This part of the data set asks at which pressure the lattice parameter c of CaGeH2O4 (I-42d) reaches 6.340 Å, within 0.010 Å. The answer comes from calculations with LDA in VASP 6.6.1. The settings covered by the runs are 0, 3, 6 and 9 GPa. No other settings can be checked with this data.

The search starts at 6 GPa, where the result is 6.275 Å. The current value is too low, and pressure usually shortens the lattice parameters. The search therefore moves to 3 GPa, which gives 6.341 Å. This meets the target of 6.340 Å within the tolerance. The search took two runs in total. Interpolated between the runs, the point where the value is exactly 6.340 Å lies at about 3.05 GPa.